Selecting from crystals that contain aluminium by minimum direct gap

Which of 9 crystals that contain aluminium reaches a minimum direct gap of 0.98 eV, within 0.10 eV? To answer this, the minimum direct gap is computed with r2SCAN in GPAW 26.7.0 for one candidate at a time. A prior relaxation with PBEsol provided the crystal structures on which these calculations are based.

For all candidates the mean atomic mass is known in advance, as the following table shows.

| candidate | mean atomic mass (u) |
|---|---|
| Al2GaP2N (Imm2) | 33.27 |
| Al2InP3 (Imm2) | 43.62 |
| Al2GaInN4 (P-42m) | 36.82 |
| AlInSbP (Pmm2) | 73.63 |
| Al2SbAs2P (Cm) | 59.42 |
| BaHfAl2O6 (I-42m) | 46.58 |
| ScAl2GaO6 (R3) | 26.46 |
| Al2GaP3 (Cc) | 36.10 |
| Al4SeS3 (Pm) | 35.38 |

Among crystals that contain aluminium, earlier results show that those with a higher mean atomic mass mostly have a smaller minimum direct gap. This guides the choice of the next candidate.

The first candidate is Al4SeS3, whose minimum direct gap comes out as 2.21 eV.

With the last result too high, BaHfAl2O6 is chosen next for its higher mean atomic mass of 46.58 u. Its calculation gives 3.87 eV.

The result for BaHfAl2O6 moved away from the target, against the rule of thumb, which shows that mean atomic mass is not all that matters. The search continues. Since the result lies above the target, a crystal with a higher mean atomic mass is taken next: AlInSbP, at 73.63 u, which gives 0.65 eV.

This is too low, so the next candidate should have a lower mean atomic mass. The choice is Al2SbAs2P, whose mean atomic mass is 59.42 u, and it gives 0.98 eV.

The result matches the target of 0.98 eV within the tolerance, so the search stops with this crystal.